The task is to find which of 8 crystals of space group I4/m has a density of states near the Fermi level of 0.35 states/eV per atom, within 0.01 states/eV per atom. The density of states near the Fermi level is calculated with PBEsol in GPAW, one candidate at a time. Before these calculations were made, the structures were relaxed with PBE, a different method. The following table lists the known mean atomic mass of every candidate.

| candidate | mean atomic mass (u) |
|---|---|
| Sr2NbRuO6 | 46.5 |
| Sr2RuSnO6 | 49.1 |
| Sr2HfRuO6 | 55.1 |
| AgW4 | 168.6 |
| Sr2TiIrS6 | 60.8 |
| Ta4WC5 | 96.8 |
| Sr2TiRuO6 | 42.0 |
| W4Mo | 166.3 |

Among crystals of space group I4/m, a higher mean atomic mass has mostly gone together with a higher density of states near the Fermi level in earlier results, and the search makes use of this.

For W4Mo, the first candidate, the calculation gives a density of states near the Fermi level of 0.49 states/eV per atom.

Since the value is too high, the next candidate is Ta4WC5, with a lower mean atomic mass of 96.8 u. Its result is 0.35 states/eV per atom.

Its result lies within the tolerance of the target, so this is the crystal sought, found after two runs.